The question is which of 11 crystals that contain titanium has a minimum direct gap of 0.4 eV, within 0.1 eV. I calculated the minimum direct gap for one candidate at a time, with LDA in SIESTA.

I looked up the formation energy for each candidate in earlier calculations. The table below lists them.

```
candidate           formation energy (eV/atom)
Zr3TiO8 (Amm2)                         −3.8691
HfTiSe4 (Pc)                           −1.1125
TiSiO4 (F-43m)                         −3.1276
HfTiO4 (P-4m2)                         −3.6704
TiO2 (C2/m)                            −3.5320
ZrTiPb2O6 (I4mm)                       −2.8196
SrTiGaIr (F-43m)                       −0.2191
TiPN3 (Amm2)                           −1.3156
Ti2SnPbO6 (P4/mmm)                     −2.7197
TiSnN2Cl2 (Pmm2)                       −1.2105
HfTiN2Cl2 (Pmm2)                       −2.1922
```

For crystals that contain titanium, earlier results link the two properties in opposite directions. Those with a higher formation energy mostly have a smaller minimum direct gap. I picked candidates on that basis.

1. I started with Ti2SnPbO6, which gives 1.2 eV.
2. The result is above the target. I moved to a crystal with a higher formation energy, HfTiN2Cl2 with −2.1922 eV/atom. It comes out at 0.9 eV.
3. A straight line through the last two points suggests a formation energy of about −1.3130 eV/atom. So I took TiPN3, at −1.3156 eV/atom, the closest remaining match. That gives 0.4 eV.

That settles it, after three runs in total.